## Ga4As3N (Cmmm): density against pressure

This search varies the pressure for Ga4As3N (Cmmm). The target is a density of 6.2 g/cm³, give or take 0.1 g/cm³. The calculations use MACE-MPA-0 in MACE. Calculations can be done for 0, 4, 8 and 12 GPa and for no other setting.

First run: at 4 GPa, the value is 6.6 g/cm³. The current value is too high. The next setting follows from physics, because pressure raises the density. We choose 0 GPa. It yields 6.2 g/cm³. This falls within the tolerance of the target value, 6.2 g/cm³. The search ends after two runs.